# Finding the biaxial strain in the (001) plane that gives W2Se3S (Cm) a chosen volume per atom

The task: find the biaxial strain in the (001) plane at which W2Se3S (Cm) has a volume per atom of 20.59 Å³, to within 0.03 Å³. We compute with r2SCAN+rVV10 in VASP 6.6.1. The set of possible settings consists of 0, +0.8, +1.6 and +2.4 % and nothing in between.

The first run, at 0 %, gives 20.13 Å³. We know that stretching a crystal usually gives it more volume. With the current value too low, this points to +1.6 %, which yields 20.58 Å³. With this run the target 20.59 Å³ is met within the tolerance. The search is complete after two runs.